The thickness of a film with (001) faces at which the work function of TiSe (Pnma) reaches 4.077 eV, within 0.007 eV, is determined from r2SCAN calculations performed with the unnamed code. Calculations were restricted to 6.3, 9.4, 12.5 and 15.7 Å.

The first run, at 9.4 Å, gives 3.982 eV. The result is too low. Since a single run does not indicate which direction to take, a further calculation at 12.5 Å is made, yielding 3.955 eV. As the value moved away from the target, the search is turned around, and the next run at 6.3 Å yields 4.081 eV. The target of 4.077 eV is thus met within the tolerance, and no further runs were required.

The runs are summarized below in chronological order.

| thickness (Å) | work function (eV) |
|---|---|
| 9.4 | 3.982 |
| 12.5 | 3.955 |
| 6.3 | 4.081 |